# Screening crystals that contain aluminium for a target band gap

Task: among 15 crystals that contain aluminium, find one with a band gap of 1.292 eV ± 0.100 eV. Each candidate is calculated separately with PBE+D3(BJ) in SIESTA. Before the property calculations, each structure was relaxed with PBE.

The mean atomic mass of each candidate is already known:

| candidate | mean atomic mass (u) |
|---|---|
| AlGa2InO6 (Cm) | 38 |
| Al4InAs2P3 (R3m) | 47 |
| AlGa2Sb2As (Imm2) | 81 |
| Al2Ga3As4P (R3m) | 59 |
| Al5InAsP5 (R3) | 40 |
| Al2Ga3Sb5 (I-4m2) | 87 |
| Al6AsP5 (R3) | 33 |
| Al5Ga3N8 (Cm) | 29 |
| Al3Ga3As2N4 (Cm) | 41 |
| MgAlInO4 (R3m) | 33 |
| AlGa2B2P5 (R3m) | 34 |
| GaAlSb2 (Pmc2_1) | 85 |
| AlGaCu2O4 (P-3m1) | 36 |
| Al4SbAsP2 (Cm) | 46 |
| Al2GaInO6 (Cm) | 33 |

The mean atomic mass serves as a guide here, since earlier results for crystals that contain aluminium show that a higher mean atomic mass mostly comes with a smaller band gap. We start with GaAlSb2 and obtain 0.424 eV. The result is below the target. We move to a lower mean atomic mass and take Al2Ga3As4P (59 u), which gives 0.833 eV. Linear estimate: mean atomic mass ≈ 30 u. Closest remaining candidate: Al5Ga3N8, at 29 u. Result: 3.186 eV. The linear estimate is a mean atomic mass of about 53 u. Of the remaining candidates, Al4InAs2P3 comes closest with 47 u, and it gives 1.353 eV. This is the crystal that was looked for. Total: four runs.